The pressure at which the onset of strong absorption of O (P4_2/mnm) reaches 8.05 eV within 0.04 eV is sought. It is determined by HSE06+D3 calculations with VASP. Only 0, 2, 4, 6 and 8 GPa are supported as settings for new runs.

A first run is made at 0 GPa, giving 8.44 eV. The opening run at the outermost setting gave too high a value. The search was accordingly continued on the only side left, with 4 GPa, for which 7.87 eV was obtained.

From a straight line through the last two results, the target is expected at about 2.7 GPa. The run at 2 GPa, the nearest possible, gives 8.05 eV. This result lies within the tolerance of the target value, so no further runs were made.